The aim of this series is to determine at which biaxial strain in the (110) plane the volume per atom of TlPd3 (I4/mmm) reaches 16.278 Å³, within 0.010 Å³. Calculations with PET-OMAD-S in UPET 0.3.1 are used to answer this. The runs are restricted to 0, +0.5, +1 and +1.5 %, and no other settings are available.

The initial run was made at 0 % and produced 16.077 Å³. The value obtained so far is too low. Since stretching a crystal usually gives it more volume, the next run was made at +1 %, which gives 16.208 Å³. On a straight-line estimate through the last two results, the target lies at about +1.53 %. The next run was therefore made at +1.5 %, the nearest possible setting, and gave 16.281 Å³. The tolerance is met, and the search is accordingly closed.